Here, HSE06@PBE calculations in GPAW locate the share of Si replaced by Ge that gives Si3SnO8 (C2) a band gap of 5.32 eV to within 0.04 eV. A separate method, PBEsol, supplies the relaxed crystal structures used here. Only the settings 0, 33.3, 66.7 and 100 % are available for this search.

The search begins at 0 %, which yields 5.44 eV. The first result, from a setting at the end of the range, lies above the target. The remaining settings all lie on one side, and the search picks 66.7 % from them. This run returns 4.77 eV.

Since the results at 0 % and 66.7 % bracket the target, the search continues at 33.3 %, between the two. This gives 5.30 eV. With this result inside the tolerance, the search concludes after three runs. Between the runs, interpolation gives about 28.5 % for exactly 5.32 eV.